Which of these 15 films with (110) faces has an electron affinity of 1.4 eV, within 0.2 eV? I calculated the electron affinity one candidate at a time with PBE in Quantum ESPRESSO 7.5.

The table lists the band gap of each candidate, known from previous calculations.

```
candidate       crystal structure                    film  band gap (eV)
InAs(110)             zinc blende                  10.9 Å            0.6
CaSe(110)               rock salt                   6.3 Å            1.2
GaSb(110)             zinc blende                   4.4 Å            0.9
ZrSiO4(110)              I4_1/amd                   7.1 Å            4.1
SrCa2H2F4(110)                  –  10 Å, H at the surface            4.5
CsAu(110)               CsCl type                  12.4 Å            1.4
SiC(110)              zinc blende         4.6 Å, H-capped            2.7
V2Mn2O7(110)                 C2/m                  15.3 Å            0.5
GaN(110)              zinc blende                  11.2 Å            1.4
CsCl(110)               rock salt                  22.5 Å            4.2
CsKF2(110)                 P4/mmm                   5.8 Å            4.3
HfSiO4(110)                 F-43m                   8.8 Å            0.7
MgSnP2(110)                 I-42d                   8.4 Å            1.1
Ba2YNbO6(110)               Fm-3m                   9.0 Å            2.3
CaHF(110)            half-Heusler                   5.8 Å            3.7
```

Among films with (110) faces, a larger band gap has mostly gone with a smaller electron affinity in earlier results, so the search uses that as a guide.

The first run is for GaSb(110): 3.9 eV.

The result is above the target, so the next candidate should have a larger band gap. ZrSiO4(110) has 4.1 eV and comes out at 3.6 eV.

That's too high, so next is a crystal with a larger band gap: SrCa2H2F4(110), at 4.5 eV. It gives 1.3 eV.

That is the one. Finished after three runs.